The thickness of a film with (10-11) faces at which the ionisation energy of SrMg2As2 (P-3m1) reaches 3.905 eV, within 0.006 eV, is sought by calculations with LDA in SIESTA 5.4.2. The crystal structures had been relaxed beforehand with HSE06. Only the settings 6.8, 10.1, 13.5 and 16.9 Å are available for runs.

A first run is made at 10.1 Å and gives 3.831 eV. The value lies below the target. To establish the direction, a further run is made at 13.5 Å, which gives 3.813 eV. As the result moved away from the target, the next run is placed on the other side, at 6.8 Å, where 3.903 eV is obtained. The target of 3.905 eV is thereby met within the tolerance. No further runs are needed.